## Screening crystals that contain barium for a target formation energy

Which of these 13 crystals that contain barium has a formation energy of −1.5512 eV/atom, within 0.1000 eV/atom? The formation energy is calculated with LDA in Quantum ESPRESSO, one candidate at a time.

From earlier calculations, the candidates have the following values of volume per atom:

```
candidate                  volume per atom (Å³)
BaSrCuBrO2 (R-3m)                        22.716
BaCaVO4 (I4mm)                           12.778
BaSrZrTiO6 (Pmmm)                        12.944
Ba3NaBiO6 (R-3c)                         16.487
Ba2SrCaTi4O12 (I4/mmm)                   11.700
BaAl2AuGe (I4mm)                         21.260
Ba3PbSe4 (Pm-3m)                         32.669
BaPb3Se4 (Pm-3m)                         29.305
BaTiS3 (R3m)                             21.105
BaSrZnMoO6 (F-43m)                       12.376
BaNaZrTaO6 (F-43m)                       13.144
BaTiS3 (cubic perovskite)                20.998
BaAu2Se4 (I4_1/a)                        26.346
```

The choice is guided by earlier results for crystals that contain barium, where the formation energy is mostly higher when the volume per atom is larger. The first candidate is Ba2SrCaTi4O12, with a formation energy of −3.5267 eV/atom. Too low. We move to a larger volume per atom and try BaAu2Se4 (26.346 Å³), which gives −0.6009 eV/atom. From the last two results, a straight line suggests a volume per atom of roughly 21.589 Å³. We try BaAl2AuGe (21.260 Å³), the nearest remaining, and get −0.6223 eV/atom. Too high. We move to a smaller volume per atom and try Ba3NaBiO6 (16.487 Å³), which gives −2.3703 eV/atom. A straight line through the last two results puts the target at a volume per atom of about 18.724 Å³. Of the crystals left, BaTiS3 (cubic perovskite) comes nearest (20.998 Å³) and gives −1.8345 eV/atom. The result is below the target, so the next candidate should have a larger volume per atom. BaTiS3 (R3m), with 21.105 Å³, comes out at −1.8333 eV/atom. No match this time. For the target (−1.5512 eV/atom), the results and the selection rule point to a volume per atom somewhere between 21.105 Å³ and 21.260 Å³, and none of the candidates left to try lies there. Closest so far: BaTiS3 (R3m), with −1.8333 eV/atom.